### Search over share of Ti replaced by Hf for a target electronic permittivity in TiO2 (P4_2/mnm)

For TiO2 (P4_2/mnm), we look for the share of Ti replaced by Hf that gives an electronic permittivity of 6.26 within 0.20, using PBEsol calculations in VASP 6.6.1. The setup permits runs at 0, 25, 50, 75 and 100 %. No intermediate or further settings enter the calculation.

Starting at 75 %, we find 5.43. This is too low, and one run does not show which way to go, so we make a second run at 50 %. It gives 6.18. The value falls within the tolerance. We stop the search.